Finding the biaxial strain in the (010) plane that gives SnSiO4 (Cmmm) the required minimum direct gap

The question is at which biaxial strain in the (010) plane the minimum direct gap of SnSiO4 (Cmmm) reaches 1.12 eV, within 0.04 eV. We answer it with LDA calculations in SIESTA. Structural relaxation was done separately, with PBE, ahead of the calculations reported here. Keep in mind that the calculations are available at 0, +1, +2 and +3 % and at no other settings.

Run 1 is at 0 % and yields 1.61 eV. Starting from an extreme setting, the first result was too high. Settings on that side are exhausted by definition, so we move inward to +2 %. The result there is 1.14 eV. That meets the target within the tolerance, which ends the search after two runs.